### The biaxial strain in its plane at which ScBiTe2S (single layer) reaches a target mean nearest-neighbour distance

This section describes how I searched for the biaxial strain in its plane at which the mean nearest-neighbour distance of ScBiTe2S (single layer) equals 2.9297 Å within 0.0020 Å, with calculations at the r2SCAN level in VASP 6.6.1. Only 0, +1, +2 and +3 % can be used as settings.

A first run at 0 % results in 2.8981 Å. The value so far is too low. Since stretching a crystal usually moves its atoms apart, I moved to +2 %, which gave 2.9188 Å. A linear estimate from the last two points gives about +3.1 %, so I chose the nearest available setting, +3 %. This yields 2.9298 Å. This is within the tolerance of the target, so I stopped the search here.

Below, each run mentioned in the text appears in the order in which I performed it.

```
strain (%)  mean nearest-neighbour distance (Å)
0                                        2.8981
2                                        2.9188
3                                        2.9298
```